Which biaxial strain in the (0001) plane gives MgCO3 (R-3c) the wanted band gap

Runs with WC in SIESTA were used to locate the biaxial strain in the (0001) plane at which the band gap of MgCO3 (R-3c) equals 4.917 eV to within 0.005 eV. Runs are restricted to the following settings: -1.5, -0.75, 0, +0.75 and +1.5 %.

The first run is at 0 % and gives 4.896 eV. Too low, and one result says nothing about the direction. The next run, at +1.5 %, gives 4.938 eV.

A linear estimate from the last two points puts the target near +0.75 %. The closest setting that can be run is +0.75 %, and it gives 4.919 eV. That meets the target within the tolerance, and the search ends there.